Question: at which pressure does the maximum zone-centre phonon frequency without LO shift of ScInN2 (P4/mmm) reach 511.50 cm⁻¹, within 1.00 cm⁻¹? Calculations with PBE in VASP answer it. Only the following settings are available: 0, 1.5, 3 and 4.5 GPa.

At 0 GPa, the first run gives 491.58 cm⁻¹. The first run used a setting at one end of the range. Its result was too low. Only settings on one side remain. The next run uses 1.5 GPa and gives 498.30 cm⁻¹. Draw a straight line through the last two results. It meets the target at roughly 4.4 GPa. Next run: 4.5 GPa, giving 511.27 cm⁻¹. This lies within the tolerance. The search ends.